For Si2GeO6 (C222), the biaxial strain in the (001) plane is sought at which the in-plane stress equals −1.4 GPa to within 0.1 GPa. The runs are done with rigid-ion Morse in LAMMPS. Runs are available only at -1, -0.5, +0.5 and +1 %.

The search starts at −0.5 %, which gives −0.7 GPa. It is known that more stretching needs more tensile stress. The value so far being too high, −1 % was chosen next and gave −1.3 GPa. This is within the tolerance. The search ends after two runs.